I wanted to know at which biaxial strain in the (001) plane the density of Pt8Si7Ge (Pm) would come to 11.89 g/cm³, within 0.03 g/cm³. This was worked out with PBE calculations in VASP. We were able to run the calculations at -2.4, -1.2, 0, +1.2 and +2.4 % and at no other settings.

The search began at 0 %, with a result of 12.20 g/cm³. At this point the value was too high. From physics, stretching a crystal usually lowers its density. Following this, +2.4 % was run next and gave 11.89 g/cm³. This result was close enough to the target of 11.89 g/cm³, and the search was stopped after two runs.